Among 15 crystals of space group R-3m, we look for one with a density of states near the Fermi level of 0.530 states/eV per atom, within 0.030 states/eV per atom. The density of states near the Fermi level is calculated with HSE06 using the unnamed code, for one candidate after another. The crystal structures were relaxed beforehand with r2SCAN, a different method from the one used for these values. For each candidate we already know the mean atomic mass, as the following table shows.

```
candidate  mean atomic mass (u)
Zr3NbC2N2                    52
Hf2Al3Rh                     90
MgGa3Ni4                     59
ZrNbC2                       52
NiIr                        125
Sc2AsSe                      61
Sc2GeS                       49
Pt3Ru2                      157
IrRu                        147
TiNbC2                       41
NbVC2                        42
Zr3C2                        60
CuAuO2                       73
BaHfAs2                     116
YZrN2                        52
```

For crystals of space group R-3m, a higher mean atomic mass has mostly gone together with a higher density of states near the Fermi level in earlier results. We use this to decide which candidate to try.

The search starts with Sc2AsSe, which gives 0.337 states/eV per atom. Below the target: a higher mean atomic mass is needed, and Hf2Al3Rh, at 90 u, gives 0.526 states/eV per atom. This matches the target within the tolerance, so this crystal is the one we were looking for.